# Share of Ba replaced by Ca as a means to set the density of Ba3BiN (Pm-3m)

This section finds the share of Ba replaced by Ca at which Ba3BiN (Pm-3m) has a density of 5.455 g/cm³, within 0.060 g/cm³. The runs use PBEsol in VASP. The calculations cover only the settings 0, 33.3, 66.7 and 100 %.

Starting at 33.3 %, the value is 5.910 g/cm³. The value is too high. The direction is not yet known. A second run at 100 % gives 4.997 g/cm³. A straight line through the last two runs reaches the target at about 67 %. The nearest setting available is 66.7 %. It gives 5.459 g/cm³. With this, the target is reached. Three runs were needed in total.

For reference, the runs are listed below in the order in which they were made.

| share replaced (%) | density (g/cm³) |
|---|---|
| 33.3 | 5.910 |
| 100 | 4.997 |
| 66.7 | 5.459 |